For SnO2 (Fd-3m), the shear strain between [110] and [001] was varied to bring the band gap to 4.49 eV, within 0.01 eV. Each run was a GLLB-SC calculation in GPAW 26.7.0. The crystal structures used here had been relaxed beforehand with r2SCAN. Calculations could be done only for the settings 0, +1.5, +3 and +4.5 %, and no values between or beyond these were available.

The first setting tried was 0 %, and the result was 4.51 eV. The value from the first run was too high, and that run had been made at one end of the range of settings. This left only settings on one side, and of these +1.5 % was run next, giving 4.46 eV. In the end no available setting worked. The target, 4.49 eV, was between the values from 0 % and +1.5 %, and both missed the tolerance. The best of these was 0 % at 4.51 eV. A linear fit between the two results suggested about +0.6 %.